At which pressure does the lattice parameter c of Sc3GaO6 (R-3) come to 14.53 Å, within 0.03 Å? This is found out here by a series of calculations with PBE, carried out in VASP. Runs are restricted to a fixed set of settings, namely 0, 3, 6 and 12 GPa.

First, the calculation is run at 0 GPa, giving 14.79 Å.

A value that is too high has been obtained. As pressure usually shortens the lattice parameters, the next run is made at 3 GPa. This run yields 14.62 Å.

The last step went in the right direction but not far enough. The next run is therefore made further on, at 6 GPa, and gives 14.46 Å.

The search ends here without success. Between 3 GPa and 6 GPa there is no further setting, and the target of 14.53 Å is passed somewhere between their results, yet both lie outside the tolerance. 6 GPa gives the nearest value, 14.46 Å. Interpolating linearly, about 4.7 GPa would be needed.